Among 14 films that contain copper, we look for one with a maximum atomic spin moment of 1.80 μB within 0.10 μB. The maximum atomic spin moment is calculated for one candidate at a time with PBEsol in SIESTA. Structure relaxation had been done separately with PBE.

For each candidate, the density of states near the Fermi level has been calculated before. These values are summarised in the table that follows.

| candidate | crystal structure | film | DOS within 0.2 eV of the Fermi level (states/eV per atom) |
|---|---|---|---|
| MnCu5(001) | P2/m | 12.7 Å | 0.4 |
| Fe2CuAuBi2(001) | P-4m2 | 22.7 Å | 1.0 |
| AlCoCu(110) | half-Heusler | 3.9 Å | 1.0 |
| CoCuAuPt(110) | Pmm2 | 8.9 Å | 0.9 |
| Fe2CoCu(110) | Pmmm | 6.2 Å | 1.2 |
| Mn3Cu2O5(001) | – | 11 Å, Cu at the surface | 0.4 |
| ZrTiCu2(110) | P4/mmm | 8.9 Å | 1.2 |
| CoCu(11-20) | WC type | 5.0 Å | 1.2 |
| AlCo2Cu2(001) | I4/mmm | 14.6 Å | 1.2 |
| Ti3Al2Cu(001) | P2/m | 6.8 Å | 1.4 |
| CoNiCu(110) | I4mm | 3.5 Å | 1.1 |
| Ni2Cu3(001) | Immm | 12.7 Å | 1.1 |
| CoNi2Cu3(110) | Pmmm | 8.2 Å | 0.9 |
| Ni3CuPt2(110) | – | 12 Å, Cu at the surface | 1.5 |

Among films that contain copper, a higher density of states near the Fermi level mostly goes with a smaller maximum atomic spin moment. This is known from earlier results. We use it to choose the next candidate. Candidate 1 is ZrTiCu2(110). Its maximum atomic spin moment is 0.05 μB. The value lies below the target. The next choice is CoCuAuPt(110), with a lower density of states near the Fermi level of 0.9 states/eV per atom. It gives 1.99 μB. The value lies above the target. The next choice is Fe2CuAuBi2(001), with a higher density of states near the Fermi level of 1.0 states/eV per atom. It gives 2.83 μB. Fe2CuAuBi2(001) does not follow the rule of thumb, as its result moved away from the target. Other factors besides the density of states near the Fermi level play a role. Since the value is too high, CoNiCu(110) is taken next for its higher density of states near the Fermi level of 1.1 states/eV per atom. The result is 1.89 μB. The crystal therefore meets the target. No further candidates were examined.